Among 13 crystals of space group Imm2, I looked for one with a band gap of 4.5 eV, within 0.1 eV, calculating one at a time with HSE06 in VASP 6.6.1.

Earlier calculations already give the mean nearest-neighbour distance of every candidate, listed below.

| candidate | mean nearest-neighbour distance (Å) |
|---|---|
| Li2GeTe3 | 2.6161 |
| Cu2SiSeS2 | 2.2055 |
| Al2GaN3 | 1.8948 |
| Al2BP3 | 2.1160 |
| Li2SnTe3 | 2.7313 |
| Ga3In2As5 | 2.4899 |
| Li2SiTe3 | 2.5654 |
| Al2GaAs3 | 2.4570 |
| Ga2BAs2P | 2.1813 |
| Be8S7O | 1.9496 |
| Al2Ga3As5 | 2.4567 |
| Al4GaAs3P2 | 2.4091 |
| TaNbAs2 | 2.5995 |

The guide here was a trend from earlier results for crystals of space group Imm2, in which a larger mean nearest-neighbour distance mostly comes with a smaller band gap.

1. The first candidate was Al2Ga3As5, and its band gap came out as 1.9 eV.
2. To bring the value up, I chose Al2GaN3, with a smaller mean nearest-neighbour distance of 1.8948 Å, and it gave 4.5 eV.

That puts it within the tolerance, so I stopped the search with this crystal.